Screening of crystals that contain phosphorus for density of states near the Fermi level

For 9 crystals that contain phosphorus, the question is which one reaches a density of states near the Fermi level of 0.5 states/eV per atom within 0.1 states/eV per atom. One candidate after another is calculated with r2SCAN, using Quantum ESPRESSO 7.5. The geometries come from an earlier relaxation with rev-vdW-DF2. The table below gives the mean atomic mass of each candidate, which is available in advance.

```
candidate,structure,mean atomic mass (u)
RuWP2Cl2,P-6m2,69.63
WPI,P-6m2,113.90
B2PN,P-3m1,16.65
WMoP2Cl2,P-6m2,68.77
TiWP2Cl2,P-6m2,60.76
Al2PN,P-3m1,24.74
CrWP2Cl2,P-6m2,61.45
NiBPN,P-6m2,28.62
MoPI,P-6m2,84.61
```

For crystals that contain phosphorus, earlier results indicate that the density of states near the Fermi level is mostly higher where the mean atomic mass is higher. This trend guides the choice.

Calculation begins with MoPI, which gives 0.9 states/eV per atom. Too high a result leads to Al2PN, a candidate with a lower mean atomic mass (24.74 u). The calculation gives 0.3 states/eV per atom. A higher mean atomic mass is needed after this low result, and TiWP2Cl2, at 60.76 u, is calculated next, giving 0.7 states/eV per atom. Since the result exceeds the target, the next candidate is NiBPN, with a lower mean atomic mass of 28.62 u. Its result is 0.5 states/eV per atom. Since its value falls within the tolerance, this crystal is the one sought.